Using VASP with r2SCAN, we search for the biaxial strain in the (001) plane at which the mean nearest-neighbour distance of TiInNi2 (Heusler) equals 2.6259 Å to within 0.0007 Å. We are restricted here to a fixed set of settings, namely -0.75, 0, +0.75 and +1.5 %.

A first run at 0 % gives a value of 2.6292 Å.

The result is too high. Physics helps with the next choice here: stretching a crystal usually moves its atoms apart. Following this, we move to -0.75 %, which gives 2.6257 Å.

With this, the target of 2.6259 Å is met within the tolerance, and we stop.

An interpolation between the runs places 2.6259 Å exactly at about -0.707 %.